## Matching a wanted maximum zone-centre phonon frequency without LO shift within crystals that contain fluorine: a computational search

We search 11 crystals that contain fluorine for one with a maximum zone-centre phonon frequency without LO shift of 377 cm⁻¹ (to within 20 cm⁻¹), calculating candidates one by one with SevenNet-0 in SevenNet.

The candidates and their known mean atomic mass are as follows.

| candidate | structure | mean atomic mass (u) |
|---|---|---|
| CsTlPb2F6 | R3 | 86.6 |
| InSbOF5 | C2/m | 43.4 |
| Ba3Mg2CdB3O9F3 | R3 | 38.4 |
| PdF2 | rutile | 48.1 |
| BaCuOF | P4/nmm | 59.0 |
| RbTlSnF6 | P3m1 | 58.1 |
| NaPF6 | R-3 | 21.0 |
| ScHF | half-Heusler | 21.7 |
| Sr3ZnHF7 | Amm2 | 38.5 |
| ZnF2 | rutile | 34.5 |
| Tl2BrF | P4/mmm | 126.9 |

Among crystals that contain fluorine, a higher mean atomic mass has mostly gone with a lower maximum zone-centre phonon frequency without LO shift in earlier results. We use this to pick candidates.

1. The first result, for InSbOF5, is 650 cm⁻¹.
2. The value is above the target. The next candidate should have a higher mean atomic mass. BaCuOF has 59.0 u, and it gives 321 cm⁻¹.
3. A straight line through the last two results puts the target at a mean atomic mass of about 56.3 u. The closest remaining candidate is RbTlSnF6 (58.1 u), which gives 517 cm⁻¹.

After three runs, the search ends without a match. The results so far, together with the rule guiding the search, place the wanted mean atomic mass between 58.1 u and 59.0 u, but none of the untried candidates falls in that range. The closest result was that of BaCuOF, at 321 cm⁻¹.